To find the biaxial strain in the (10-10) plane at which Mo2C (CdI2 type) has a minimum optical phonon frequency of 186.1 cm⁻¹ (within 0.9 cm⁻¹), calculations were run with r2SCAN using the unnamed code. Within this data set, results can only be looked up at -0.75, 0, +0.75 and +1.5 %.

The first setting tried is 0 %, and the result is 192.6 cm⁻¹. Too high so far. A second point is needed to find the direction, and the run at +0.75 % gives 185.5 cm⁻¹.

The result is within the tolerance, so the search stops here. By interpolation between the runs, the setting that gives exactly 186.1 cm⁻¹ is about +0.687 %.